This search goes through 13 crystals of space group P2/m for a density of states near the Fermi level of 0.639 states/eV per atom, within 0.020 states/eV per atom. optB88-vdW calculations in SIESTA 5.4.2 treat one candidate at a time.

Known mean atomic mass of the candidates:

| candidate | mean atomic mass (u) |
|---|---|
| PtWSe4 | 116 |
| TiSnS4 | 49 |
| ReSnTe4 | 136 |
| HfTiV2N4 | 48 |
| TiSnSe2S2 | 65 |
| PtReS4 | 85 |
| PtReTe4 | 149 |
| ScNbS4 | 44 |
| WSnSe4 | 103 |
| TaNbMo2 | 116 |
| PtReSe4 | 116 |
| ReSnS4 | 72 |
| TiTaMo2 | 105 |

The choice is guided by earlier results for crystals of space group P2/m: where the mean atomic mass is higher, the density of states near the Fermi level is mostly higher as well.

The search starts with WSnSe4, which gives 0.343 states/eV per atom. That is too low, so the next candidate has a higher mean atomic mass: ReSnTe4, at 136 u. It gives 0.653 states/eV per atom. The result lies within the tolerance, so this is the crystal being sought.